### Identifying a crystal with a chosen minimum direct gap among crystals of space group P3m1

Which of 10 crystals of space group P3m1 has a minimum direct gap of 2.4 eV, within 0.1 eV? We calculate the minimum direct gap one candidate at a time with HSE06@PBE in GPAW 26.7.0. The structures used here were obtained from an earlier relaxation with LDA. The mean atomic mass of each candidate is already known and listed below.

| candidate | mean atomic mass (u) |
|---|---|
| In3BN4 | 51.41 |
| MgZn2O3 | 33.84 |
| ZnCd3S4 | 66.36 |
| B6Sb5P | 58.72 |
| Ge3TeSeS | 76.09 |
| Mg5HgTe6 | 90.64 |
| MgZn2Se3 | 65.33 |
| Cd2TeSe | 107.85 |
| MgZn2S3 | 41.87 |
| Zn2CdS3 | 56.56 |

Guided by earlier results for crystals of space group P3m1, in which the minimum direct gap is mostly smaller where the mean atomic mass is higher, the search proceeds accordingly. For MgZn2O3, the first candidate, the minimum direct gap comes out as 3.2 eV. This is too high, so a crystal with a higher mean atomic mass follows: Zn2CdS3, with 56.56 u. It gives 2.7 eV. A linear estimate from the last two results places the target near a mean atomic mass of 70.19 u. The closest remaining candidate, ZnCd3S4 at 66.36 u, yields 2.4 eV. The search concludes with this crystal, which matches the target.